Sb (bcc): reaching a set lattice parameter a by adjusting pressure

My target is a lattice parameter a of 3.726 Å for Sb (bcc), with a tolerance of 0.003 Å. I vary the pressure and calculate each setting with PBEsol in VASP 6.6.1. I can only run calculations at the following settings: 0, 1, 2 and 4 GPa.

At 4 GPa I get 3.667 Å. The value so far was too low. Since pressure usually shortens the lattice parameters, I moved to 1 GPa, on the side this points to, and obtained 3.712 Å.

From a straight line through the two most recent points, the target should be near 0.1 GPa. Running at 0 GPa, the closest available setting, gives 3.728 Å. This meets the target within the tolerance, so I concluded the search after three runs.